The task is to find, among 12 crystals that contain bismuth, one with a bulk modulus of 119 GPa, within 4 GPa. Candidates are calculated one after another with PET-OMat-S in UPET.

From earlier calculations we already know the mean nearest-neighbour distance of every candidate, as the following table shows.

\begin{tabular}{lr}
\hline
candidate & mean nearest-neighbour distance (Å) \\
\hline
BaSrIn4Bi4 (P-3m1) & 3.06 \\
Ti2RuBiO6 (R3) & 2.04 \\
Al4Ni8BiSb3 (Cm) & 2.49 \\
HfPdBi (I4mm) & 2.91 \\
GdYPt2Bi2 (R3m) & 2.92 \\
Eu2MnCrBi4 (Imm2) & 3.12 \\
Al2BiP (R3m) & 2.49 \\
Ga2InBi2P (I-4m2) & 2.66 \\
TaNbGe2BiSb (Imm2) & 2.80 \\
BaSrLi2Bi2 (P-3m1) & 3.13 \\
YSc3Pt4Bi4 (P-43m) & 2.83 \\
In2Cu2Bi (P3m1) & 2.77 \\
\hline
\end{tabular}

The choice is guided by earlier results for crystals that contain bismuth, in which a larger mean nearest-neighbour distance mostly goes with a lower bulk modulus.

1. First, BaSrLi2Bi2 is calculated, with a result of 26 GPa.
2. This is too low, so we move to a crystal with a smaller mean nearest-neighbour distance: Al4Ni8BiSb3, with 2.49 Å. It gives 115 GPa.

With this result inside the tolerance, the search stops here, after two runs.